It was to be found which of 13 films that contain magnesium reaches a surface energy of 1.59 J/m², within 0.06 J/m². For this, the candidates were calculated one at a time with PET-OMat-S, using UPET 0.3.1.

Earlier calculations have already provided the mean nearest-neighbour distance of every candidate. These values are listed here:

\begin{tabular}{lrrr}
\hline
candidate & crystal structure & film & mean nearest-neighbour distance (Å) \\
\hline
Mg2ZnO3(001) & Immm & 4.5 Å & 2.0969 \\
MgPb2Te2Se(110) & I4mm & 6.3 Å & 2.8628 \\
Mg2CdHgTe4(010) & Cm & 9.3 Å & 2.7889 \\
Li2MgPb(0001) & P6\_3/mmc & 17.3 Å & 2.8793 \\
LiMgSb(110) & half-Heusler & 15.6 Å & 2.7264 \\
MgCuO3(0001) & R-3 & 13.7 Å & 1.9431 \\
MgHf2IN3(110) & P4/mmm & 6.7 Å & 2.2941 \\
MgGeN2(11-20) & R-3m & 5.9 Å & 1.9417 \\
MgCoO2(100) & Pmn2\_1 & 9.8 Å & 1.9419 \\
Mg2Ge(311) & antifluorite & 13.4 Å & 2.6793 \\
MgZn2Hg2Te5(100) & I-4m2 & 4.5 Å & 2.6838 \\
MgFeF4(100) & Cmmm & 13.4 Å & 2.0162 \\
MgCo2(10-10) & P6\_3/mmc & 4.1 Å & 2.4355 \\
\hline
\end{tabular}

For films that contain magnesium, a larger mean nearest-neighbour distance has been found in earlier results to go mostly with a lower surface energy. The choice was guided by this.

1. For MgHf2IN3(110), the first candidate, the surface energy came out as 0.59 J/m².
2. Too low, so the search moved to a smaller mean nearest-neighbour distance, choosing MgGeN2(11-20) at 1.9417 Å. It gave 1.60 J/m².

This lies within the tolerance, and the search was stopped after two runs, with this crystal as the result.